At which share of In replaced by Al does the band gap of In2CuAuTe4 (I-4) reach 2.823 eV, within 0.070 eV? Calculations with CAM-B3LYP in VASP 6.6.1 answer this. The geometries come from an earlier relaxation with r2SCAN. Calculations can be done at 0, 25, 50, 75 and 100 % and at no other setting.

The search begins at 100 %, with a result of 4.301 eV. A value that is too high at the outermost setting leaves a single direction open. The search therefore continues with 50 % and obtains 3.494 eV.

A straight line through the two latest results crosses the target near 8 %. The closest available setting is 0 %, and it yields 2.846 eV. With this value the target of 2.823 eV is met, and no further run is needed.